# Screening crystals of three elements by volume per atom

The task: among 11 crystals of three elements, find one with a volume per atom of 11.069 Å³, within 0.500 Å³. Each candidate takes an r2SCAN calculation in VASP 6.6.1, run one after another. Each candidate's mean atomic mass is already available:

| candidate | structure | mean atomic mass (u) |
|---|---|---|
| Li2TiN2 | P-3m1 | 18 |
| Ta4C3N | Pm-3m | 97 |
| GeSn2C | Cm | 81 |
| MgRh2O4 | spinel | 42 |
| Y3PbC | Pm-3m | 97 |
| ScB4N5 | R3m | 16 |
| ZrSnO4 | Pnc2 | 46 |
| VMoN2 | P3m1 | 44 |
| Hf3Pt4Si | Pm | 168 |
| ZnMoN2 | P3m1 | 47 |
| AlIn3N4 | C2/m | 53 |

We can use a trend from earlier results: in crystals of three elements, a higher mean atomic mass usually comes with a larger volume per atom.

The calculation for Hf3Pt4Si, the first candidate, gives 17.774 Å³.

This lies above the target. A crystal with a lower mean atomic mass comes next, namely Ta4C3N (97 u), and the result is 11.028 Å³.

That is close enough to the target of 11.069 Å³, so this crystal is the answer.